At which biaxial strain in the (001) plane does the minimum direct gap of BaTiO3 (P4mm) reach 3.980 eV, within 0.020 eV? Calculations with G0W0@LDA in ABINIT answer this. The structures used here were relaxed with PBEsol in advance. The available settings are limited to -1, -0.5, 0, +0.5 and +1 %.

The search starts at +0.5 %, with a result of 3.730 eV.

Too low. With one run the direction is unknown, so a second run is made at +1 %: 3.654 eV.

Taking the last two runs as a straight line, the target falls at about -1.14 %. The closest setting available, -1 %, yields 3.982 eV.

The result is within the tolerance, and the search stops.